9 crystals that contain hydrogen are candidates. Target band gap: 3.3 eV, within 0.2 eV. Each is calculated in turn with GLLB-SC in GPAW 26.7.0. Structures were relaxed beforehand with PBE. The candidates, with mean atomic mass as already known:

```
candidate,structure,mean atomic mass (u)
CaHCl,P6_3/mmc,25.51
SrH2,fluorite,29.88
Hf2H4SeS,P4/mmm,59.01
BaTiH2Se2,Pmm2,57.53
MgH2SeO5,C2/c,20.59
NaHO,Cmcm,13.33
LiCuH2,I-42d,18.13
AuHO2,Pmn2_1,57.49
NaHO,P2_1/m,13.33
```

In earlier results for crystals that contain hydrogen, the band gap is mostly smaller when the mean atomic mass is higher. This is used to pick candidates.

Start with AuHO2. Its band gap is 2.4 eV. The value lies below the target, and a candidate with a lower mean atomic mass is taken: SrH2 (29.88 u), which gives 3.3 eV. This is the crystal sought, found after two runs.